The search for a given mean nearest-neighbour distance among crystals of four elements

The aim is to identify which of 10 crystals of four elements has a mean nearest-neighbour distance of 2.4111 Å, to within 0.0400 Å. The mean nearest-neighbour distance is calculated with PBEsol in Quantum ESPRESSO, one candidate at a time. The following table lists the known mean atomic mass of each candidate.

```
candidate,mean atomic mass (u)
YSc2GaN4 (P2/m),38.1
ZrSiGeO6 (P2),32.0
Ca2MgPN (P4/mmm),29.9
Ge2SnTe2Se (P3m1),99.7
ZnCdSi2As4 (I-4),66.7
Zr2Ti2CrN5 (Immm),40.0
CoPtIr2Si4 (Pm),93.8
ScAl2InN4 (P3m1),33.7
La2ZnNiSb4 (P-4m2),111.1
Sr2FeRuO6 (P4/mmm),42.8
```

In selecting candidates, use is made of the observation, based on earlier results for crystals of four elements, that a higher mean atomic mass is mostly associated with a larger mean nearest-neighbour distance.

The first candidate is La2ZnNiSb4, with a mean nearest-neighbour distance of 2.8966 Å. To lower the result, a candidate with a lower mean atomic mass is selected, namely ZnCdSi2As4 (66.7 u). It yields 2.4087 Å. As this value is within the tolerance of the target, the search is concluded, and this crystal is the one sought.